Here we search for the thickness of a film with (11-20) faces that gives HfB2 (P6/mmm) a mean nearest-neighbour distance of 1.9876 Å, to within 0.0020 Å. The calculations are done with MACE-MPA-0, using MACE. To answer this, we work with a short list of settings: 6.3, 7.8, 9.4 and 10.9 Å. No other settings can be used for the runs.

We begin at 10.9 Å. This first run gives 1.9944 Å. With 9.4 Å, the next run gives 1.9868 Å. We chose this setting because the first run, made at one end of the range, gave a value that was too high, which leaves only the settings on one side. Because this is within the tolerance, the search is finished after two runs.